### Finding the biaxial strain in the (001) plane that gives BN (zinc blende) a chosen volume per atom

Which biaxial strain in the (001) plane gives BN (zinc blende) a volume per atom of 5.84 Å³ within 0.02 Å³? Runs with r2SCAN in VASP answer this. Calculations can be run at -2, -1, 0, +1 and +2 % and at no other settings.

At +1 %: 5.99 Å³. It is known that stretching a crystal usually gives it more volume. With the value too high, this favours 0 %, which gives 5.90 Å³. A straight line through the last two results points to about −0.7 %. The nearest setting, −1 %, gives 5.80 Å³. No setting meets the target of 5.84 Å³. The neighbouring settings −1 % and 0 % bracket it, but neither is within tolerance. Closest is −1 % with 5.80 Å³. A linear interpolation reaches the target at about −0.6 %.